The question here: at what share of Cs replaced by K does the lattice parameter c of Cs2PdCl4 (P4/mmm) reach 4.07 Å, within 0.03 Å? We answer it with PBEsol calculations in VASP. Keep in mind that the runs are limited to 0, 25, 50, 75 and 100 %.

At 0 %, the first result is 4.62 Å. We started at the edge of the range and landed too high. From here the search can only go one way, so we try 50 %. This gives 4.41 Å. Right direction, too small a step. Going on to 75 % gives 4.25 Å. That step went the right way but not far enough, so we go further, to 100 %. It gives 4.09 Å. That meets the target, so we stop after four runs.